# Determination of the biaxial strain in the (0001) plane required for a given strain normal to the plane of MgS (P6_3mc)

Calculations with PBEsol, carried out in the unnamed plane-wave code, are used to find the biaxial strain in the (0001) plane at which MgS (P6_3mc) has a strain normal to the plane of 1.825 %, to within 0.200 %. At settings other than -2, -1, +1 and +2 %, no runs could be done.

At -1 %, the first calculation yields 0.871 %. The current result is too low, and a crystal that is stretched in a plane usually gets thinner across it. This fixes the side on which the next setting is chosen. At -2 % the calculation gives 1.723 %. The result therefore agrees with the target of 1.825 % within the tolerance, and no further run is needed.